Out of 13 crystals of space group P3m1, which one has an effective electron mass of 0.27 mₑ (within 0.03 mₑ)? To find out, we calculated the effective electron mass for the candidates one after the other, using PBE in GPAW 26.7.0. Earlier calculations give us the minimum direct gap of each candidate, listed in the following table.

```
candidate      minimum direct gap (eV)
Pb2SbBr                          0.673
ScAlO3                           3.243
GePb2SeS2                        0.471
Zn5PbSe3S3                       1.293
YGaP2                            0.980
BaSrCaMgSn2O8                    2.137
ScAl2N3                          3.052
AlIn2As2P                        0.348
Mg6Te2SeS3                       1.416
MgZn5Cd2Se8                      0.879
ZnCdSe2                          0.642
Zn5SnS6                          0.945
Pb4Te3Se                         1.005
```

Earlier results for crystals of space group P3m1 show that those with a larger minimum direct gap mostly have a larger effective electron mass. We used this to guide which candidate to try.

For ZnCdSe2, our first candidate, we get an effective electron mass of 0.07 mₑ. Since this is too low, the next candidate should have a larger minimum direct gap. We chose Zn5PbSe3S3 (1.293 eV) and got 0.88 mₑ. From a straight line through the last two results, the target lies at a minimum direct gap of about 0.803 eV. The nearest candidate left is MgZn5Cd2Se8, with 0.879 eV, giving 0.09 mₑ. Drawing a straight line through the two latest results, we expect the target near a minimum direct gap of 0.973 eV. The closest remaining candidate is YGaP2 at 0.980 eV, which gives 0.10 mₑ. This is too low, so next we tried a crystal with a larger minimum direct gap: Pb4Te3Se, whose minimum direct gap is 1.005 eV. It gives 0.29 mₑ. So this is the crystal we were looking for.